The search covers 14 crystals of space group Pmm2 that contain oxygen. The goal is a density of 7.369 g/cm³ within 0.200 g/cm³, calculated for each candidate in turn with PET-OMat-S in UPET 0.3.1.

For each candidate you already know the mean atomic mass, as listed here.

| candidate | mean atomic mass (u) |
|---|---|
| Zr2HfMoO8 | 48.7 |
| TiTaPb2O6 | 73.9 |
| TaPb2BiO6 | 90.0 |
| Zr2SO3 | 43.8 |
| WMoO6 | 47.0 |
| Zr2HfNbO8 | 48.5 |
| Sr2ScTaO6 | 49.7 |
| ScTaPb2O6 | 73.6 |
| SrCaTi2O6 | 31.9 |
| Ba2VAlO6 | 44.9 |
| BaTi2PbO6 | 53.6 |
| HfW2SiO10 | 52.4 |
| Ta3VO10 | 53.8 |
| ZrNbGe2O6 | 42.5 |

Past results for crystals of space group Pmm2 that contain oxygen guide the search. In these crystals a higher mean atomic mass mostly means a higher density.

For TiTaPb2O6, the first candidate, you obtain 9.290 g/cm³. The value is too high. Next is Ta3VO10, whose mean atomic mass of 53.8 u is lower, and the result is 7.173 g/cm³. That matches the target of 7.369 g/cm³, and the search ends after two runs.